We want to find the pressure at which SnS2 (CdI2 type) has a band gap of 2.09 eV, give or take 0.01 eV. To find it, we run HSE06 calculations in VASP. The structures used here come from an earlier relaxation with PBE+D3(BJ). The available settings are limited to 0, 0.5, 1 and 1.5 GPa.

Our first try is at 1 GPa, which gives 1.95 eV. Too low so far. To see which way the value moves, we make a second run at 0.5 GPa, which gives 2.01 eV.

Drawing a straight line through the last two results, we expect the target near -0.17 GPa. We take the closest available setting, 0 GPa, and get 2.09 eV. This is close enough to the target, and no further runs are needed.